Using HSE06 in the unnamed plane-wave code, I look for the strain along [1-100] under uniaxial stress at which the uniaxial stress of Ta2N (P-31m) equals -7.26 GPa, within 1.00 GPa. I can only run the calculations at -2.4, -1.2, +1.2 and +2.4 %, so the answer must be picked from these settings.

I begin with -1.2 %, which yields -4.74 GPa. The value so far is too high. Since more stretching needs more tensile stress, I know which side to search on, and I try -2.4 % next. It gives -9.52 GPa. The target of -7.26 GPa falls between the results of the neighbouring settings -2.4 % and -1.2 %, and neither lies within the tolerance. So I end without a match and note -2.4 % as the closest, with -9.52 GPa. Drawing a straight line between the two results, I estimate about -1.8 %.